## Search for a specified minimum direct gap in crystals of four elements

Which of 12 crystals of four elements has a minimum direct gap of 2.59 eV, within 0.10 eV? We answer this by calculating the minimum direct gap of one candidate after another with B3LYP in VASP. The crystal structures had been relaxed with PBEsol before these calculations. The candidates and their known mean atomic mass are as follows.

```json
[
  {"candidate": "Cd2SnPb2Te5", "structure": "R3m", "mean atomic mass (u)": 140},
  {"candidate": "ScGa2InN4", "structure": "P-42m", "mean atomic mass (u)": 44},
  {"candidate": "Y2Sc3GaN6", "structure": "P3m1", "mean atomic mass (u)": 39},
  {"candidate": "Y2ScAlO6", "structure": "P-6m2", "mean atomic mass (u)": 35},
  {"candidate": "MgTiBi2O6", "structure": "R-3", "mean atomic mass (u)": 59},
  {"candidate": "Cu2HIO", "structure": "Pnma", "mean atomic mass (u)": 54},
  {"candidate": "K2SiI5Br", "structure": "I4mm", "mean atomic mass (u)": 91},
  {"candidate": "Tl2SiI5Br", "structure": "I4mm", "mean atomic mass (u)": 128},
  {"candidate": "CdHg2Te2Se", "structure": "P3m1", "mean atomic mass (u)": 141},
  {"candidate": "BaZrPb2Se7", "structure": "Imma", "mean atomic mass (u)": 109},
  {"candidate": "CuCNO", "structure": "R3m", "mean atomic mass (u)": 26},
  {"candidate": "Sr2HfTiO6", "structure": "P4/m", "mean atomic mass (u)": 50}
]
```

For crystals of four elements, earlier results indicate that the minimum direct gap is mostly smaller where the mean atomic mass is higher. This trend guides the search.

We start with Sr2HfTiO6, which gives 4.51 eV. This is above the target, so a crystal with a higher mean atomic mass is next: K2SiI5Br, with 91 u. It gives 1.23 eV. This is below the target, so a crystal with a lower mean atomic mass is next: Cu2HIO, with 54 u. It gives 2.68 eV. With a result matching 2.59 eV, this crystal is the one sought, identified after three runs.